Here we want to know what biaxial strain in the (0001) plane brings the volume per atom of Ti6SeS5 (P-6m2) to 15.008 Å³, within a tolerance of 0.030 Å³. Each step is a calculation with PET-OMat-S using UPET 0.3.1. You cannot pick any value you like here. Runs are possible at -1.5, -0.75, 0, +0.75 and +1.5 %, and at no other settings.

At +0.75 %, the first run comes out at 15.309 Å³. So far the value is too high. Since stretching a crystal usually gives it more volume, the next setting should lie on the side this points to, so we try −0.75 %. It gives 15.021 Å³. We are now within the tolerance, which ends the search after two runs.